## Searching crystals that contain silver for a wanted density

I looked for a density of 5.8 g/cm³, within 0.2 g/cm³, among 9 crystals that contain silver. Each candidate was calculated in turn, using PET-MAD-S 1.6 in UPET 0.3.1.

These are the known mean atomic masses of the candidates:

```
candidate   structure  mean atomic mass (u)
Sc2TiAgN4       P-6m2                  37.7
Cu5AgSn2           Pm                  82.9
AgSbF4           Cmmm                  50.9
CuAgRhIr         P3m1                 116.6
Al2CuAgTe4       Aem2                  92.0
CuAgHgI4         P222                 125.7
Mg3ScAg4       P4/mmm                  68.7
AgF          P6_3/mmc                  63.4
In5Ag2Au3          Pm                 138.1
```

Earlier results help here. For crystals that contain silver, those with a higher mean atomic mass mostly show a higher density. So the mean atomic mass guides the search.

The first run was for Sc2TiAgN4. It gave a density of 4.8 g/cm³. That falls short. A crystal with a higher mean atomic mass should help, so I ran AgSbF4, whose mean atomic mass is 50.9 u. It gave 4.8 g/cm³. The value was too low, so the next candidate needed a higher mean atomic mass. AgF has 63.4 u. Its result was 5.9 g/cm³. This one fits, so I stopped here.